## Screening films that contain magnesium for a crystal with a given ionisation energy

Which of 12 films that contain magnesium has an ionisation energy of 5.97 eV, within 0.10 eV? We answer this by calculating candidates one by one with HSE06@PBE in GPAW. The crystal structures had been relaxed beforehand with PBE.

Earlier calculations give the band gap for every candidate, as listed in the following table.

```
candidate	crystal structure	film	band gap (eV)
KMgAs(100)	P4/nmm	9.2 Å	1.51
MgZnTe2(110)	Pmc2_1	3.9 Å	3.22
BaSr2MgO4(11-20)	–	8 Å, Mg at the surface	3.04
MgSn2O3(010)	P2_1/m	6.0 Å	2.40
CaMg2Sb2(0001)	P-3m1	22.7 Å	1.77
MgGeO3(100)	C2/m	11.6 Å	3.38
Mg2ZnSnO4(001)	–	9 Å, Sn at the surface	3.24
Mg5CdO6(100)	C2/m	13.9 Å	2.55
Mg2Zn3SnSe3S3(10-10)	P31m	12.1 Å	2.16
CaMgC4(010)	Cm	7.4 Å	4.11
MgGeP2(110)	I-42d	8.2 Å	1.76
MgZnO2(001)	I4_1/amd	8.6 Å	2.95
```

In earlier results for films that contain magnesium, the band gap and the ionisation energy mostly rise together, those with a larger band gap having a higher ionisation energy. We follow this trend in choosing. A first calculation for Mg5CdO6(100) yields an ionisation energy of 5.61 eV. Being below the target, this points to a larger band gap, so we try MgZnO2(001) at 2.95 eV. It yields 5.96 eV. This crystal is the one we were looking for, found after two runs.